The target was a density of 5.60 g/cm³, within 0.10 g/cm³, and the candidates were 11 crystals of space group Imm2 that contain phosphorus. I calculated them one at a time with LDA in CP2K. For every candidate the mean atomic mass was already available, as listed below.

```
candidate,mean atomic mass (u)
GaIn4P5,68
Ga3As2P,65
P3N5,20
VCrP2,41
Al3As2P,44
Al3BiAsP,66
Al3AsP2,36
In3SbAsP,95
AlGa2As2P,58
Al3P2N,26
Ga3AsP2,58
```

I relied on a trend seen in earlier results for crystals of space group Imm2 that contain phosphorus: a higher mean atomic mass mostly came with a higher density. My first pick was Al3AsP2, with a result of 2.91 g/cm³. The result was below the target, so the next candidate needed a higher mean atomic mass. I chose In3SbAsP (95 u), which gave 5.53 g/cm³. Since that was close enough to 5.60 g/cm³, this crystal was the one sought.